We want the biaxial strain in the (10-10) plane at which Mn4HgPb (P-6m2) has a strain normal to the plane of 1.0 %, give or take 0.2 %. The runs below use PBEsol in SIESTA 5.4.2. You can't pick an arbitrary value here. Runs are possible only at -2.4, -1.2, +1.2 and +2.4 %.

At -2.4 % the result is 2.1 %. At this point the result is too high. The physics helps here: a crystal that is stretched in a plane usually gets thinner across it. So -1.2 % is the sensible next step, and it returns 1.0 %. That is within the tolerance, so the search stops here.